Target: a mean nearest-neighbour distance of 2.1091 Å for Ti5NbC3N3 (Cm), within 0.0004 Å. Calculations with r2SCAN in VASP search over strain along [100] under uniaxial stress. Only the settings -2.4, -1.6, -0.8 and 0 % are available for runs.

The search starts at 0 % and gets 2.1170 Å. Because stretching a crystal usually moves its atoms apart, a value that is too high points to -1.6 %. That setting gives 2.1115 Å. The last two runs, joined by a straight line, point to about -2.30 %. -2.4 % is the closest available and gives 2.1089 Å. That meets the target of 2.1091 Å within tolerance. The search stops here, after three runs.